Which of the crystals that contain bismuth has the wanted band gap

Calculations with r2SCAN in VASP 6.6.1 are used to search 11 crystals that contain bismuth. The target is a band gap of 2.9 eV, with a tolerance of 0.1 eV. One candidate is calculated at a time. The formation energy of each candidate is known from earlier calculations. The values are listed below.

```
candidate      structure  formation energy (eV/atom)
Ga2BiSb            P-4m2                     -0.1172
Cu3BiSe4            C2/m                     -0.1687
RbBiO2              R-3m                     -1.3629
Ca8BiAs3O2          Amm2                     -1.8920
CsK2Bi           Heusler                     -0.5283
Ba2TaBiO6            R-3                     -2.8085
LuNiBi      half-Heusler                     -0.7036
Rb2KBi             F-43m                     -0.4865
SnBiO4             I-4m2                     -1.3608
Al4Bi2SbAs         P-42m                     -0.1835
NaBiO3              R-3c                     -1.2587
```

Earlier results for crystals that contain bismuth show a pattern. Those with a higher formation energy mostly have a smaller band gap. This guides the choice of candidates. A first calculation, for NaBiO3, gives a band gap of 0.7 eV. This is too low. The next candidate should have a lower formation energy. We take Ba2TaBiO6, with a formation energy of -2.8085 eV/atom. It gives 2.9 eV. With this result the target is met. The search ends here.